Finding the biaxial strain in the (001) plane at which W3MoTe6Se2 (Pm) reaches a target mean nearest-neighbour distance

At which biaxial strain in the (001) plane does the mean nearest-neighbour distance of W3MoTe6Se2 (Pm) reach 2.699 Å, within 0.002 Å? This question is answered by calculations with rev-vdW-DF2 in VASP. The setup permits calculations at -4.5, -3, -1.5 and 0 %, and no other values can be chosen.

A first calculation is made at -3 %. The result is 2.675 Å.

Because the current value is too low and stretching a crystal usually moves its atoms apart, the setting is moved accordingly. The run at -1.5 % gives 2.686 Å.

A linear estimate from the last two runs places the target near +0.3 %. We therefore run at 0 %, the closest setting available, and obtain 2.699 Å.

This result lies within the tolerance of the target, and the search ends here.

For reference, the following table summarises every run in the sequence in which it was performed.

| strain (%) | mean nearest-neighbour distance (Å) |
|---|---|
| -3 | 2.675 |
| -1.5 | 2.686 |
| 0 | 2.699 |